**Finding the biaxial strain in the (001) plane that gives TiRh (P4/mmm) a target volume per atom**

The goal is a volume per atom of 14.37 Å³, within 0.02 Å³, for TiRh (P4/mmm), and the setting we vary is the biaxial strain in the (001) plane. All runs use r2SCAN+rVV10 in VASP. Only the settings -2, -1, 0, +1 and +2 % are available for runs, so the search is limited to these.

The search begins at 0 %, where the value is 14.67 Å³. Our current value is too high. Physics points the way here: stretching a crystal usually gives it more volume. Following that, we moved to −1 % and obtained 14.54 Å³. The linear estimate from the last two runs is about −2.3 %. The closest setting we can use is −2 %, which yields 14.38 Å³. This lies within the tolerance of the target, so the search ends here, after three runs.